At which biaxial strain in the (010) plane does the volume per atom of CuAg5Sn2 (Pmm2) come to 18.488 Å³? The answer is found by calculations with PET-OMat-S in UPET 0.3.1. A deviation of up to 0.010 Å³ is accepted. Calculations are restricted to the settings -3, -2, -1 and 0 %.

Run one uses -1 %. It yields 18.590 Å³.

The current value is too high. It is known that stretching a crystal usually gives it more volume. The search therefore moves to -2 %, which gives 18.488 Å³. The result matches the target of 18.488 Å³ within the tolerance. No further runs are needed.